Which of 13 crystals that contain selenium has a Young's modulus of 69 GPa, within 3 GPa? The search answers this by calculating one candidate at a time with PBE in VASP. Previous calculations provide the volume per atom of all candidates. The table below lists them.

\begin{tabular}{lr}
\hline
candidate & volume per atom (Å³) \\
\hline
EuSe (rock salt) & 28.32 \\
Zn3Cd2Te3Se2 (R3m) & 29.64 \\
MgZnCdSe3 (P3m1) & 26.73 \\
MgZn2Se2S (P-3m1) & 18.94 \\
Pb2SeS (P4/mmm) & 28.62 \\
SiSeS (I2\_12\_12\_1) & 25.29 \\
ScCuSeO (Pmm2) & 16.43 \\
Y4PSe3 (Pm-3m) & 23.62 \\
Sc3CuTeSeS3 (P-6) & 31.39 \\
Zn3CdTe2Se2 (Cmm2) & 28.01 \\
Cd2SeS (P4/mmm) & 22.32 \\
InCuSeS (Cc) & 23.58 \\
Cd4TeSe3 (P-43m) & 31.36 \\
\hline
\end{tabular}

Within crystals that contain selenium, the Young's modulus is mostly lower where the volume per atom is larger. This rule from earlier results directs the search.

1. A first calculation for Y4PSe3 yields a Young's modulus of 112 GPa.
2. The target is lower than this. A larger volume per atom is needed. Cd4TeSe3, with 31.36 Å³, yields 39 GPa.
3. The straight line through the last two results points to a volume per atom of about 28.18 Å³. The next candidate is EuSe, at 28.32 Å³. Its value is 78 GPa.
4. The last two results define a straight line. It reaches the target at a volume per atom of about 29.02 Å³. Pb2SeS is nearest among those left, at 28.62 Å³, and it gives 70 GPa.

The tolerance is met. The search ends after four runs.